This entry searches for the share of O replaced by F at which the lattice parameter c of Ta2O5 (Cmmm) is 3.8685 Å, allowing 0.0020 Å. MACE-MPA-0 calculations in MACE supply the values. The calculations can be set up at 0, 5, 10 and 20 %, and at no other settings.

Starting at 20 %, the calculation gives 3.8423 Å. Only one direction is open now. The first run used the setting at the edge of the range and fell short, so the next run uses 10 %. Its result is 3.8613 Å. A linear estimate from the last two points puts the target near 6.2 %. I run at 5 %, the closest setting, and get 3.8681 Å. This meets the target of 3.8685 Å within the tolerance, which ends the search.